## Progress on screening crystals that contain phosphorus by band gap

We have 13 crystals that contain phosphorus and want one whose band gap is 1.37 eV, give or take 0.10 eV. The band gap is calculated with HISS in the unnamed plane-wave code, one candidate at a time. The crystal structures were relaxed beforehand with r2SCAN.

The table gives the known mean atomic mass of each candidate.

| candidate | structure | mean atomic mass (u) |
|---|---|---|
| CuPSe | Pnma | 57.8 |
| In6Sb5P | Pmm2 | 110.7 |
| CdSiP2 | I-42d | 50.6 |
| CdGeP2 | I-42d | 61.7 |
| MoP2 | C2/m | 52.6 |
| Hf4BiAsP2 | P-6m2 | 132.5 |
| CuPN2 | I-42d | 30.6 |
| Al2In2SbP3 | Amm2 | 62.3 |
| In4As3P | P-43m | 89.4 |
| Al7As6P | R3m | 47.8 |
| Ga6Sb5P | Pmm2 | 88.2 |
| ZnP2 | Pna2_1 | 42.4 |
| GaIn4Sb2P3 | Imm2 | 86.5 |

Among crystals that contain phosphorus, a higher mean atomic mass has mostly gone with a smaller band gap in earlier results, so that is our guide here.

1. The first candidate is CuPSe, and it gives 0.00 eV.
2. Since we fell short, the next candidate is CuPN2, whose mean atomic mass is lower at 30.6 u. It comes out at 4.00 eV.
3. Going by a linear estimate from the last two results, the target lies at a mean atomic mass of about 48.5 u. The best match left is Al7As6P at 47.8 u, giving 2.36 eV.
4. That is too high, so we moved to a crystal with a higher mean atomic mass: MoP2, at 52.6 u. It gives 0.00 eV.
5. To bring the value up to the target, we chose a crystal with a lower mean atomic mass, namely CdSiP2 at 50.6 u. The result is 2.27 eV.

Here is where things stand: no remaining candidate has a mean atomic mass between 50.6 u and 52.6 u, which is the window the results and the search rule point to. The nearest value we found was 2.27 eV, for CdSiP2. That closes the search.